# Search for a target change in volume per atom among lanthanum-doped crystals

Among 15 lanthanum-doped crystals, the one with a change in volume per atom of 5.7 %, within 0.3 %, is sought. Candidates are calculated one after another with PET-OMat-S, using UPET 0.3.1. Earlier calculations give the following values of distance to the site's neighbours for the candidates.

```json
[
  {"candidate": "SrAl4", "crystal structure": "I4/mmm", "defect": "La-doped, cell of 25 atoms", "mean distance to neighbours (Å)": 3.48},
  {"candidate": "ThB6", "crystal structure": "Pm-3m", "defect": "La-doped, cell of 28 atoms", "mean distance to neighbours (Å)": 3.03},
  {"candidate": "MgZnO2", "crystal structure": "P3m1", "defect": "La-doped, −1% biaxial strain in the (0001) plane, cell of 36 atoms", "mean distance to neighbours (Å)": 2.27},
  {"candidate": "MoN", "crystal structure": "P6_3/mmc", "defect": "La-doped, cell of 32 atoms", "mean distance to neighbours (Å)": 2.41},
  {"candidate": "VO2", "crystal structure": "P4_2/mnm", "defect": "La-doped, cell of 24 atoms", "mean distance to neighbours (Å)": 2.35},
  {"candidate": "TiO2", "crystal structure": "I4_1/amd", "defect": "La-doped, cell of 30 atoms", "mean distance to neighbours (Å)": 2.30},
  {"candidate": "SrPtSi", "crystal structure": "P2_13", "defect": "La-doped, cell of 24 atoms", "mean distance to neighbours (Å)": 3.66},
  {"candidate": "Ba2TiNbO6", "crystal structure": "P4/mmm", "defect": "La-doped, cell of 30 atoms", "mean distance to neighbours (Å)": 2.85},
  {"candidate": "HfO2", "crystal structure": "Pca2_1", "defect": "La-doped, cell of 24 atoms", "mean distance to neighbours (Å)": 2.43},
  {"candidate": "BaO", "crystal structure": "rock salt", "defect": "La-doped, cell of 32 atoms", "mean distance to neighbours (Å)": 2.54},
  {"candidate": "BaSrNb2O6", "crystal structure": "Fm-3m", "defect": "La-doped, cell of 40 atoms", "mean distance to neighbours (Å)": 2.87},
  {"candidate": "CaHf2PbO6", "crystal structure": "Imm2", "defect": "La-doped, cell of 40 atoms", "mean distance to neighbours (Å)": 2.49},
  {"candidate": "Sc2O3", "crystal structure": "C2/m", "defect": "La-doped, cell of 30 atoms", "mean distance to neighbours (Å)": 2.39},
  {"candidate": "Mg3Zn5O8", "crystal structure": "Pm", "defect": "La-doped, cell of 32 atoms", "mean distance to neighbours (Å)": 2.28},
  {"candidate": "Pa3Sb4", "crystal structure": "I-43d", "defect": "La-doped, cell of 28 atoms", "mean distance to neighbours (Å)": 3.25}
]
```

For lanthanum-doped crystals, a larger distance to the site's neighbours has in earlier results usually been accompanied by a smaller change in volume per atom. The next candidate was selected accordingly. La-doped TiO2 is calculated first and gives 7.4 %. Since the result is too high, La-doped CaHf2PbO6 is chosen next for its larger distance to the site's neighbours of 2.49 Å. Its calculated value is 0.8 %. The straight line through the two latest results indicates a distance to the site's neighbours of about 2.35 Å. Among those left, La-doped VO2, at 2.35 Å, is nearest. It yields 13.7 %. By a straight line through the last two points, the target corresponds to a distance to the site's neighbours of about 2.44 Å. La-doped HfO2, with 2.43 Å, is the closest of the remaining crystals and gives 5.6 %. As the result lies within the tolerance, the search ended with this crystal.